# Picking a crystal by its maximum zone-centre phonon frequency without LO shift from crystals of four elements

One of 14 crystals of four elements is wanted whose maximum zone-centre phonon frequency without LO shift is 244 cm⁻¹ within 20 cm⁻¹. The maximum zone-centre phonon frequency without LO shift comes from PET-OMat-S runs in UPET, one crystal per run.

The volume per atom of each candidate is known from earlier calculations:

```
candidate    structure  volume per atom (Å³)
Ba3NiP2O        P4/mmm                 30.08
HfNb2MoN4         P2/m                 11.09
CoNi2PtSi4          Pm                 12.85
MgHg2Te2Se        Imm2                 33.64
Co6Ni2SiGe3       P3m1                 11.42
In6SbAs4P         P3m1                 30.21
HfWSiC             R3m                 14.34
La2AlBO6        P4/mmm                 10.34
MnFe2Ni8Pt        P4mm                 11.54
LaAlInAu3         P2/m                 21.53
ScMn2BiO6           R3                 12.21
TiNbAl2Co4        R-3m                 12.85
Si3Ge3Sn2C2         Cm                 19.12
CaSnPbCl6         P312                 30.96
```

The volume per atom serves as a guide here, since earlier results for crystals of four elements show that a larger volume per atom mostly comes with a lower maximum zone-centre phonon frequency without LO shift.

The first candidate is CoNi2PtSi4, with a maximum zone-centre phonon frequency without LO shift of 433 cm⁻¹. Since that is too high, LaAlInAu3, with a larger volume per atom of 21.53 Å³, is next. Result: 294 cm⁻¹. The result is above the target. We move to a larger volume per atom and take Ba3NiP2O (30.08 Å³), which gives 464 cm⁻¹. Ba3NiP2O breaks the rule of thumb: its result lies further from the target, so more than the volume per atom plays a part. Since that is too high, MgHg2Te2Se, with a larger volume per atom of 33.64 Å³, is next. Result: 250 cm⁻¹. This crystal is the one sought, and the search ends here.